## Searching among films that contain magnesium for a crystal with a chosen electron affinity

Which of 10 films that contain magnesium reaches an electron affinity of 3.994 eV, within 0.070 eV? To answer this, the electron affinity is computed with PBE in GPAW 26.7.0 for one candidate at a time.

Each candidate's band gap has been calculated before, and the table below summarizes these results.

| candidate | crystal structure | film | band gap (eV) |
|---|---|---|---|
| MgTiCu2O4(010) | C2/m | 4.6 Å | 0.158 |
| CaMgF4(010) | Cmmm | 7.1 Å | 6.018 |
| MgZnSeS(11-20) | P3m1 | 4.1 Å | 3.083 |
| MgCdTe2(11-20) | R3m | 11.6 Å | 1.740 |
| MgF2(100) | rutile | 7.0 Å | 6.387 |
| Mg2Sn2BiAs3(11-20) | – | 9 Å, Bi at the surface | 0.371 |
| MgH2(001) | rutile | 9.0 Å | 3.431 |
| Mg2Cd3Te4Se(010) | Cm | 9.2 Å | 1.799 |
| MgPbSeS(11-20) | R3m | 4.0 Å | 2.483 |
| MgZn4O5(10-10) | – | 14 Å, Mg at the surface | 1.112 |

Since, among films that contain magnesium, the electron affinity has mostly been smaller where the band gap is larger, the workflow takes this into account when choosing the next candidate. The search starts with CaMgF4(010), and the calculation gives 2.501 eV. Since the result lies below the target, a crystal with a smaller band gap is taken next: MgCdTe2(11-20), at 1.740 eV, which gives 3.794 eV. The linear estimate from the last two results is a band gap of about 1.078 eV. Among those left, MgZn4O5(10-10) lies closest (1.112 eV) and gives 3.962 eV. The result matches the target of 3.994 eV within the tolerance, so the search stops with this crystal.